Dependence of the in-plane stress of TiSi2GeO8 (Immm) on the biaxial strain in the (100) plane

The aim is to find the biaxial strain in the (100) plane at which the in-plane stress of TiSi2GeO8 (Immm) reaches -5.121 GPa, within 0.900 GPa. Calculations with r2SCAN in VASP are used to answer this. Calculations are available only at the settings -2, -1, +1 and +2 %.

A first calculation at +1 % gives a value of 4.466 GPa. At this stage the value was too high. It is known that more stretching needs more tensile stress. The search therefore turned to -1 %, and the result was -4.938 GPa. The result falls within the tolerance, which ends the search after two runs.